Calculations with LDA in GPAW are used to find the strain along [11-20] under uniaxial stress that brings the density of MoS2 (P6_3/mmc) to 5.205 g/cm³, within 0.005 g/cm³. Calculations are available only at the following settings: -1, 0, +1 and +2 %.

At 0 %, the first run yields 5.239 g/cm³. The value so far is too high. Since stretching a crystal usually lowers its density, the next run uses +2 %, which gives 5.178 g/cm³.

The last two runs, joined by a straight line, meet the target at about +1.1 %. The run at +1 %, the nearest available, gives 5.207 g/cm³. This is within the tolerance, which ends the search after three runs.

The following table gives every run in order of execution.

| strain (%) | density (g/cm³) |
|---|---|
| 0 | 5.239 |
| 2 | 5.178 |
| 1 | 5.207 |